# Search over share of Ga replaced by Al for the wanted formation energy of Ga5InN6 (Pm)

We want the share of Ga replaced by Al at which the formation energy of Ga5InN6 (Pm) comes to −0.775 eV/atom, give or take 0.040 eV/atom, and we are finding it with PBE in VASP 6.6.1. We can carry out the calculations at 0, 40, 60, 80 and 100 %, and at no other settings.

Starting from 40 %, we get −0.640 eV/atom.
Since the value is too high and one run can't show the direction, we checked 0 % as well, which gives −0.334 eV/atom.
From the last two points, a straight line hits the target at roughly 58 %. The closest setting on offer is 60 %, with a result of −0.791 eV/atom.
This meets the target of −0.775 eV/atom within the tolerance, and the search is finished.